The question is which of 10 crystals that contain magnesium reaches a longitudinal speed of sound of 5.85 km/s within 0.20 km/s. Calculations with PBEsol in the unnamed plane-wave code address one candidate at a time. The mean nearest-neighbour distance of each candidate is known from earlier calculations:

| candidate | mean nearest-neighbour distance (Å) |
|---|---|
| MgBe4Se4S (Imm2) | 2.23 |
| MgSiN2 (I-42d) | 1.84 |
| MgO (wurtzite) | 1.98 |
| MgZn5S6 (Pmm2) | 2.33 |
| MgCdSn2P4 (I-4) | 2.52 |
| Mg3ZnSn2O8 (R-3m) | 2.01 |
| MgZn4S2O3 (Cm) | 2.05 |
| Mg4VO5 (I4/m) | 2.10 |
| La2MgHfO6 (R3) | 2.12 |
| MgZnCd2Te3Se (P1) | 2.59 |

For crystals that contain magnesium, earlier results indicate that longitudinal speeds of sound mostly fall as mean nearest-neighbour distances rise. Candidates are chosen accordingly.

Candidate 1, MgZn5S6: longitudinal speed of sound 5.50 km/s.

Below target. La2MgHfO6, whose mean nearest-neighbour distance is smaller at 2.12 Å, gives 5.08 km/s.

The value for La2MgHfO6 departs from the target, against expectation from mean nearest-neighbour distance. Other factors matter. The search continues. Since the value is too low, we move to a crystal with a smaller mean nearest-neighbour distance, namely Mg3ZnSn2O8 at 2.01 Å. Its result is 6.70 km/s.

By a linear estimate from the last two results, the target lies at about 2.07 Å in mean nearest-neighbour distance. Next is MgZn4S2O3 (2.05 Å): 5.77 km/s.

This crystal is the one sought. Search complete.